### Finding the biaxial strain in the (0001) plane that gives Si5SnC6 (P3m1) a chosen mean nearest-neighbour distance

Here we look for the biaxial strain in the (0001) plane at which the mean nearest-neighbour distance of Si5SnC6 (P3m1) equals 1.916 Å, within 0.001 Å, based on PBE calculations in VASP 6.6.1. Runs are available only at the following settings: -2.4, -1.2, 0, +1.2 and +2.4 %.

The first calculation is done at 0 % and comes out at 1.908 Å. Going to +1.2 % is the natural next step, because the value is too low and stretching a crystal usually moves its atoms apart. The run at +1.2 % gives 1.912 Å. From a straight line through the two latest results, the target should be reached at roughly +2.4 %. At +2.4 %, the nearest setting available, the result is 1.916 Å. This is close enough to 1.916 Å, so no further runs are needed.